# The pressure at which Sr2TiPbO6 (Amm2) reaches a set band gap

At which pressure does the band gap of Sr2TiPbO6 (Amm2) come to 1.208 eV, within 0.030 eV? The search answers this with PBE calculations in CP2K 2026.2. Calculations are available only at 0, 3, 6, 9 and 12 GPa.

The starting point is 12 GPa. There the value is 1.392 eV.

The first run used an extreme setting. Its value was too high. Only settings on one side remain. The next run uses 9 GPa. It gives 1.267 eV.

The last step brought the value closer but not close enough. The search continues to 6 GPa. The result is 1.140 eV.

The target is 1.208 eV. It lies between the results of 6 GPa and 9 GPa, which are next to each other. Neither is close enough. The best available setting is 9 GPa, giving 1.267 eV. Interpolating between the two gives about 7.6 GPa.